At what pressure does the lattice parameter c of ZrHfPb2O6 (P4/mmm) come to 8.28 Å, within a tolerance of 0.01 Å? This is settled by calculations at the PBE level in VASP. Calculations are, however, available only at 0, 4, 8 and 16 GPa, so the answer must be drawn from these settings alone.

The calculation at 0 GPa returns 8.34 Å.

It is known that pressure usually shortens the lattice parameters. As the result obtained so far is too high, the search moves accordingly to 4 GPa, where the value is 8.28 Å.

As this is within the tolerance of the target, the search is complete, having required two runs in all.